### Finding the strain along [001] under uniaxial stress that gives Si4GeSnN8 (Pm) a chosen volume per atom

Using PBEsol in Quantum ESPRESSO, we will search for the strain along [001] under uniaxial stress at which the volume per atom of Si4GeSnN8 (Pm) comes to 11.78 Å³, allowing a deviation of 0.02 Å³. Keep in mind that runs can only be done at the following settings: -3, -1.5, 0, +1.5 and +3 %.

At +1.5 %, the first run comes out at 11.70 Å³. So far the value is too low. Since stretching a crystal usually gives it more volume, the next setting should lie on the side this points to, so we try +3 %. It gives 11.78 Å³. This result is close enough to the target of 11.78 Å³, and the search stops here after two runs.